## Screening crystals that contain aluminium for a target band gap

This page tracks a search through 11 crystals that contain aluminium for a band gap of 1.81 eV within 0.10 eV, with each candidate calculated separately in GPAW at the PBEsol level. Earlier calculations already give the formation energy of each candidate, as listed in the table below.

| candidate | formation energy (eV/atom) |
|---|---|
| Sc2AlIn2N5 (C2/m) | -0.9394 |
| AlCoCuRh (F-43m) | -0.3041 |
| ZnAlCdAgS4 (I-4) | -0.7454 |
| Zr2AlTlO6 (Amm2) | -2.6418 |
| NaAlTe2 (I-42d) | -0.6227 |
| Al2Co (CdI2 type) | -0.2128 |
| AlB2N3 (I-4m2) | -1.0953 |
| AlBiO3 (P4mm) | -2.1328 |
| Ti2AlSi3 (Amm2) | -0.6325 |
| AlInBSb3 (Cc) | 0.1683 |
| AlAuTe2 (R3m) | -0.1655 |

Among crystals that contain aluminium, a higher formation energy has mostly gone together with a smaller band gap in earlier results. We use this to choose the next candidate. Starting with Ti2AlSi3, the band gap is 0.00 eV. Below target. A candidate with a lower formation energy is taken: AlBiO3, formation energy = -2.1328 eV/atom, giving 1.81 eV. That matches the target of 1.81 eV closely enough, and this crystal is the one the search was after.